Among 12 crystals that contain boron, the task is to find one with a maximum zone-centre phonon frequency without LO shift of 560 cm⁻¹, within 30 cm⁻¹. The maximum zone-centre phonon frequency without LO shift is calculated with r2SCAN in the unnamed plane-wave code, one candidate at a time. The following table gives the mean nearest-neighbour distance of the candidates, based on earlier calculations.

```
candidate  structure  mean nearest-neighbour distance (Å)
Ga3B2As5         R3m                                 2.24
LaB2          I4/mmm                                 1.93
Sc3BN4        Cmc2_1                                 1.86
ThB12          Fm-3m                                 1.83
Mg2Ni3B         R-3m                                 2.31
GaBSb2          C2/m                                 2.61
Al2GaB3N6       P3m1                                 1.66
LiAgB2C2       P-3m1                                 1.91
Ga3B2P5          R3m                                 2.14
BaScBO3F2      P-62c                                 1.81
HfNbB2          R-3m                                 2.34
Zr2BC          P-3m1                                 2.39
```

For crystals that contain boron, earlier results indicate that the maximum zone-centre phonon frequency without LO shift is mostly lower where the mean nearest-neighbour distance is larger. The choice of candidates follows this trend.

A first calculation for ThB12 gives a maximum zone-centre phonon frequency without LO shift of 959 cm⁻¹.

Since the value is too high, the next choice is Ga3B2As5, with a larger mean nearest-neighbour distance of 2.24 Å. The result is 659 cm⁻¹.

From the last two results, a straight line reaches the target at a mean nearest-neighbour distance of roughly 2.38 Å. The remaining candidate closest to this is Zr2BC, at 2.39 Å, and it gives 528 cm⁻¹.

A straight line through the last two results puts the target at a mean nearest-neighbour distance of about 2.35 Å. Of the candidates left, HfNbB2 comes nearest, at 2.34 Å, and it gives 626 cm⁻¹.

After four runs, the search ends without a match. The results so far, together with the rule that guided the search, place the wanted crystal at a mean nearest-neighbour distance between 2.34 Å and 2.39 Å. None of the remaining candidates falls in that range. The closest result was that of Zr2BC, at 528 cm⁻¹.